The task is to pick, from 12 films with (001) faces that contain fluorine, a crystal whose ionisation energy is 6.2 eV, give or take 0.2 eV. Each candidate is calculated in turn with PBEsol, using Quantum ESPRESSO. Earlier calculations give us the band gap of every candidate. These values are collected in the following table.

```
candidate	crystal structure	film	band gap (eV)
Li2PtF6(001)	P4_2/mnm	9.2 Å	2.39
Sr10Br2N5F3(001)	–	13 Å, Br at the surface	1.11
NaAsHF5(001)	–	8 Å, H at the surface	5.57
MnF2(001)	rutile	9.9 Å	1.37
RbLiF2(001)	C2/c	11.6 Å	5.21
K2MnF4(001)	I4/mmm	19.7 Å	0.98
Sr10H2N5F3(001)	–	13 Å, H at the surface	1.32
SrGeF6(001)	Fm-3m	12.6 Å	5.81
SrPbF4(001)	–	8 Å, Sr at the surface	4.48
SnF2(001)	P2_12_12_1	12.4 Å	3.38
CaF2(001)	Pnma	10.4 Å	6.60
Li4NF(001)	I4_1/a	7.4 Å	0.96
```

When we choose among the candidates, a pattern from earlier results helps. In films with (001) faces that contain fluorine, those with a larger band gap mostly also have a higher ionisation energy.

Our first choice is NaAsHF5(001), and the calculation gives 8.2 eV.

Since the value exceeds the target, the next candidate should have a smaller band gap. The calculation for SnF2(001), whose band gap is 3.38 eV, gives 5.6 eV.

If we draw a straight line through the last two results, it reaches the target at a band gap of roughly 3.89 eV. The closest remaining candidate is SrPbF4(001) (4.48 eV), which gives 6.3 eV.

That is within the tolerance, which means we have found the crystal we wanted.